### Si5GeN8 (R-3m): finding the pressure that gives a chosen change in volume per atom

For Si5GeN8 (R-3m), the change in volume per atom depends on the pressure. Runs with PBEsol in GPAW 26.7.0 are used to find where it equals -2.8 %, within 0.1 %. Only the settings 3, 6, 9 and 12 GPa can be computed.

The search starts at 3 GPa, where the value is -1.0 %. With the first run at the edge of the range and its value too high, one side of the range is closed. The next run is at 9 GPa. Its value is -2.8 %. With this result the target is met within the tolerance. In total the search took two runs.